**Which share of Al replaced by Ga brings the Young's modulus of LiAlO2 (R-3m) to its target value**

Using MACE-MPA-0 in MACE 0.3.16, we searched for the share of Al replaced by Ga that brings the Young's modulus of LiAlO2 (R-3m) to 215.2 GPa, with a tolerance of 3.0 GPa. Only the settings 0, 33.3, 66.7 and 100 % were available for runs, and no values between them have been computed.

The search opened with a run at 100 %, which gave 197.3 GPa.

After the first run, made at an extreme of the range, came out too low, the direction of the search was fixed, and the following run at 33.3 % produced 237.4 GPa.

From a linear estimate based on the last two runs we expected the target at about 70 %, so we ran at 66.7 %, the closest setting available, and obtained 217.0 GPa.

The result matches the target of 215.2 GPa within the tolerance, and with three runs made the search was finished.

All of the runs described above appear in the next table, listed in the sequence in which they were made.

```
share replaced (%)  Young's modulus (GPa)
100                                 197.3
33.3                                237.4
66.7                                217.0
```